Which of 13 crystals of four elements reaches a Young's modulus of 167 GPa, within 9 GPa? To answer this, the Young's modulus is calculated with PET-OMat-S in UPET 0.3.1, one candidate after another.

Earlier calculations have already provided the volume per atom for every candidate, and these values are collected below.

\begin{tabular}{lr}
\hline
candidate & volume per atom (Å³) \\
\hline
Zr2TiNbN4 (P4/mmm) & 11.3 \\
ScTaPd2Ge2 (R3m) & 18.8 \\
Mn3Fe6SiGe2 (Immm) & 11.3 \\
Mg2TiGeO6 (R3) & 10.3 \\
Al8Ni5Cu2Rh (Cmmm) & 12.5 \\
Al3In3As4P2 (Cm) & 25.4 \\
GeSnPbC (Pmm2) & 24.5 \\
Ti4Al2BiSb (Pmm2) & 18.5 \\
MgTi4CoO8 (F-43m) & 11.1 \\
AlGaNiPd (P4mm) & 13.5 \\
Li2Cd2Pd3Pt9 (Fmm2) & 15.5 \\
Mg2ZrVS6 (R3) & 20.0 \\
GaInAg2Te4 (Ama2) & 33.7 \\
\hline
\end{tabular}

Among crystals of four elements, a larger volume per atom has mostly gone together with a lower Young's modulus in earlier results, which provides a guide for the search.

1. Starting with Mg2TiGeO6, the calculation gives a Young's modulus of 210 GPa.
2. With the value too high, the next choice is AlGaNiPd, which has a larger volume per atom of 13.5 Å³ and gives 122 GPa.
3. This falls short of the target, and the search therefore turns to a crystal with a smaller volume per atom, namely MgTi4CoO8 (11.1 Å³). Its result is 159 GPa.

The search therefore ends with this crystal, which matches the target of 167 GPa after three runs.